Which share of Zn replaced by Hg brings the shear modulus of ZnTe (zinc blende) to a set value?

The task is to find the share of Zn replaced by Hg at which ZnTe (zinc blende) has a shear modulus of 17.2 GPa, within 0.5 GPa. Calculations with PBEsol in VASP 6.6.1 provide the answer. Only the settings 0, 25, 50, 75 and 100 % are available for runs.

The first run, at 100 %, gives 14.2 GPa.

Since the first run sits at an end of the available range and falls short of the target, the search continues on the one side that is left. The next run uses 50 % and gives 18.1 GPa.

Between 50 % and 100 % the value crosses the target, so 75 % comes next. It gives 15.8 GPa.

None of the available settings works. The results for 50 % and 75 % enclose the target of 17.2 GPa, and both lie outside the tolerance. Of the two, 50 % comes closest with 18.1 GPa. A linear estimate places the target at about 60 %.

The table below lists every run described above, in the order in which they were made.

```
share replaced (%)	shear modulus (GPa)
100	14.2
50	18.1
75	15.8
```